Target: a mean nearest-neighbour distance of 2.5836 Å ± 0.0030 Å for LiGa2Ir (Heusler). Setting varied: pressure. Method: PET-OMAD-S, run in UPET. Runs are possible only at the following settings: 0, 3, 6, 9 and 12 GPa.

The first run, at 0 GPa, gives 2.6034 Å. 3 GPa is chosen next, because the value is too high and pressure usually brings the atoms closer together. It gives 2.5841 Å. This matches the target of 2.5836 Å within the tolerance, so the search ends after two runs.